Calculations with HSE12 in the unnamed plane-wave code are used to find the share of Ca replaced by Zn at which the density of CaTe (NiAs type) comes to 6.2 g/cm³, within 0.1 g/cm³. The runs are limited to 0, 33.3, 50, 83.3 and 100 %, and no other settings can be calculated.

A first run was made at 50 %, giving 5.3 g/cm³.

As the value is too low and the direction could not yet be judged, a second run was carried out at 33.3 %. A value of 4.9 g/cm³ was obtained.

Drawing a straight line through the last two results gives about 88 % for the target. At 83.3 %, the nearest setting available, 6.2 g/cm³ was found.

As the target is reached within the tolerance, the search is stopped. Three runs were made in all.